## Si5Ge5Pb2 (P3m1): setting the in-plane stress by adjusting the biaxial strain in the (0001) plane

To find the biaxial strain in the (0001) plane at which Si5Ge5Pb2 (P3m1) has an in-plane stress of 1.101 GPa (within 0.200 GPa), I did a series of PBEsol runs with the unnamed code. I should mention that I'm limited to -1.6, -0.8, +0.8 and +1.6 %, and runs at any other setting aren't possible.

At -1.6 %, the starting point, the result was -2.074 GPa.

So far the value had come out too low. As more stretching needs more tensile stress, the sensible next step was -0.8 %, and that run gave -1.038 GPa.

Fitting a straight line to the last two runs points to about +0.85 %. The run at +0.8 %, as close to that as the settings allow, gave 1.067 GPa.

That falls within the tolerance, so no further runs were needed.